Density of InGaZnO4 (R3m) as a function of biaxial strain in the (0001) plane

For InGaZnO4 (R3m), the biaxial strain in the (0001) plane is sought at which the density equals 6.314 g/cm³ to within 0.008 g/cm³. Each run uses PET-OMAD-S in UPET. The available settings are limited to 0, +0.8, +1.6 and +2.4 %.

The first run, at 0 %, gives 6.367 g/cm³. The value so far is too high. Since stretching a crystal usually lowers its density, the next setting is +0.8 %, which gives 6.314 g/cm³. With this result inside the tolerance, the search is complete after two runs.